### AlCuO2 (R-3m): adjusting share of Al replaced by Y to reach a required maximum zone-centre vibration frequency

In this example, runs with PBEsol in VASP are made at different settings of share of Al replaced by Y until the maximum zone-centre vibration frequency of AlCuO2 (R-3m) lies within 4.00 cm⁻¹ of 733.99 cm⁻¹. The setting can take only the values 0, 33.3, 66.7 and 100 %, and each run uses one of these.

At 100 %, the starting point, the result is 674.40 cm⁻¹. An extreme setting was used first, and the value it produced is below the target. Because no setting lies further out, the search proceeds inward to 66.7 %, which gives 700.26 cm⁻¹. The last two results, joined by a straight line, meet the target at about 23 %. At 33.3 %, the available setting closest to this, the result is 733.55 cm⁻¹. The result lies within the tolerance of the target value, and the search stops after three runs.